The mean nearest-neighbour distance of GaInSbP (R3m) was to be brought to 2.4839 Å, within 0.0010 Å, by choice of the strain along [0001] under uniaxial stress. The runs used PET-MAD-S 1.6 in UPET 0.3.1. No runs were possible between or beyond the listed settings, which were -1.6, -0.8, 0, +0.8 and +1.6 %.

At -0.8 %, the first run gave 2.4769 Å. The result up to this point was too low, and stretching a crystal usually moves its atoms apart. The search therefore went on with 0 %, which gave 2.4816 Å. The step had helped but fell short, and a run further on at +0.8 % gave 2.4865 Å. Neither 0 % nor +0.8 %, adjacent among the available settings, gave a result within the tolerance, although 2.4839 Å lay between their results. Interpolating linearly between the two suggested about +0.38 %. The better result came from 0 %, with 2.4816 Å.

A record of all runs, in the order in which they were performed, is given below.

\begin{tabular}{lr}
\hline
strain (\%) & mean nearest-neighbour distance (Å) \\
\hline
-0.8 & 2.4769 \\
0 & 2.4816 \\
0.8 & 2.4865 \\
\hline
\end{tabular}